**The work function of films that contain silicon: finding a match to a target**

Which of 12 films that contain silicon has a work function of 3.043 eV, within 0.060 eV? The work function is calculated with PBE in VASP, one candidate at a time.

The mean nearest-neighbour distance of the candidates, taken from earlier calculations, is listed below.

```
candidate      crystal structure                     film  mean nearest-neighbour distance (Å)
SmPtSi3(100)                I4mm                    4.3 Å                                2.576
TiNiSi2(100)              Pmn2_1                    7.6 Å                                2.403
La2CuSi(110)              P4/mmm                   10.3 Å                                3.013
VSi2(0001)                P6_222                   10.6 Å                                2.484
La2CdSi(010)                Amm2                    4.5 Å                                2.876
ZrTiSi2(010)              Pmc2_1                   15.5 Å                                2.533
Ti2Al3Si(010)                  –  12 Å, Si at the surface                                2.735
Al2Ni3Si(110)                  –  12 Å, Si at the surface                                2.461
TaSi2(0001)               P6_422                    8.8 Å                                2.594
Ca2AgSi(010)                Amm2                    5.9 Å                                2.854
TiTaSiGe(100)               Pmmn                    7.2 Å                                2.556
CoIrSiGe(001)               P2_1                    4.8 Å                                2.320
```

In earlier results for films that contain silicon, mean nearest-neighbour distance and work function mostly move in opposite directions, a larger mean nearest-neighbour distance coming with lower values of work function. The next candidate is chosen accordingly.

The first candidate is La2CdSi(010), with a work function of 2.825 eV. Too low. Moving to a smaller mean nearest-neighbour distance, the next candidate is Ca2AgSi(010) (2.854 Å), which yields 3.046 eV. This is the crystal that was looked for, and the search ends.